# Choosing the biaxial strain in the (0001) plane that gives NiRu (R-3m) a target in-plane stress

Here is a search problem. For NiRu (R-3m), at which biaxial strain in the (0001) plane does the in-plane stress come to 5.294 GPa within 1.000 GPa? The runs use LDA in VASP 6.6.1. Keep in mind that results can be obtained for -1.6, -0.8, +0.8 and +1.6 % only, so those are the settings we can check.

Run one is at -1.6 % and yields -11.513 GPa.

The current value is too low, and more stretching needs more tensile stress. Both together point to -0.8 % as the next setting. Running it gives -5.497 GPa.

A straight line through the last two runs reaches the target at about +0.63 %. The nearest available setting is +0.8 %, and it gives 4.980 GPa.

This is within the tolerance, so the search ends here.